**Workflow record: minimum direct gap of NbAlPb2O6 (P4/mmm) controlled by strain along [110] under uniaxial stress**

The aim was to find the strain along [110] under uniaxial stress at which the minimum direct gap of NbAlPb2O6 (P4/mmm) reached 0.896 eV, within 0.007 eV. Calculations with PBE in Quantum ESPRESSO 7.5 were used to answer this. The workflow allowed runs at 0, +1, +2 and +3 % and at no other settings.

A first calculation was made at +3 %. The result was 0.874 eV. The first run sat at one end of the range of settings and fell short of the target. With settings left on one side only, +2 % was chosen next. It gave 0.909 eV. The target of 0.896 eV fell between the results of +2 % and +3 %, two neighbouring settings, and neither result was within the tolerance. The search therefore ended without a match. Of the two, +2 % came closest, with 0.909 eV. Interpolating linearly between the two results gave an estimate of about +2.4 % for the target.